# Selection of a crystal with a given band gap from a set of crystals that contain nitrogen

Calculations with rev-vdW-DF2 in CP2K 2026.2 are used to find, among 10 crystals that contain nitrogen, a crystal whose band gap equals 0.49 eV to within 0.10 eV. Only one candidate is calculated at a time. Structural relaxation was carried out with PBE before the calculations reported here.

The table below summarizes the mean atomic mass of each candidate, which does not need to be calculated.

| candidate | structure | mean atomic mass (u) |
|---|---|---|
| ScAlInN3 | P-3m1 | 38.1 |
| Hf3CN2 | I4/mmm | 95.9 |
| Ga2InN3 | Imm2 | 49.4 |
| HfW5N6 | P-31m | 98.5 |
| Y2InN3 | C2/m | 55.8 |
| HfSi5N8 | Pm | 30.8 |
| Hf4CN3 | Cmmm | 96.0 |
| SiGe5N8 | Pm | 35.9 |
| Hf2CN | C2/m | 95.7 |
| Si3N4 | P6_3/m | 20.0 |

Earlier results for crystals that contain nitrogen show that those with a higher mean atomic mass mostly have a smaller band gap. This was used to guide the choice of candidates. The first candidate is Hf4CN3, for which a band gap of 0.00 eV is obtained. A crystal with a lower mean atomic mass is required because the result lies below the target. Hf2CN, with a mean atomic mass of 95.7 u, is calculated next and gives 0.00 eV. As the value falls short of the target, a candidate with a lower mean atomic mass is chosen, namely Ga2InN3 (49.4 u), which yields 0.49 eV. As this value lies within the tolerance of the target, the search among the crystals was concluded with this candidate.